Which of the crystals of space group I-4m2 had the maximum zone-centre phonon frequency without LO shift we wanted

We had 13 crystals of space group I-4m2 and wanted one with a maximum zone-centre phonon frequency without LO shift of 442 cm⁻¹, give or take 10 cm⁻¹. Each candidate took its own PET-OMAD-S calculation in UPET 0.3.1, one after the other.

Here is the bulk modulus for each candidate, as known from earlier calculations.

```
candidate    bulk modulus (GPa)
TiWC                      208.0
Al2Ga2InAs5                62.9
In5AsP2N2                  81.8
Mg2ZnTe3                   38.6
Si2Ge2SnC                  90.1
Al5BiSb4                   49.5
AlIn4Sb5                   43.3
GaIn2AsP2                  64.5
AlIn2P3                    70.9
Ga3As2P                    68.4
AlIn6As7                   55.2
Si2Ge3Sn                   63.9
Cd2HgTe2Se                 43.2
```

Among crystals of space group I-4m2, earlier results showed a higher bulk modulus mostly going with a higher maximum zone-centre phonon frequency without LO shift, and that guided which candidate we picked. First up was GaIn2AsP2. Its maximum zone-centre phonon frequency without LO shift was 324 cm⁻¹. It was too low, so we went for a crystal with a higher bulk modulus. That was Si2Ge2SnC, at 90.1 GPa, and it came out at 532 cm⁻¹. Going by a straight line through the two latest results, we wanted a bulk modulus near 79.0 GPa. That pointed to In5AsP2N2, with 81.8 GPa, which gave 437 cm⁻¹. That matched 442 cm⁻¹, which made this the crystal we had been after.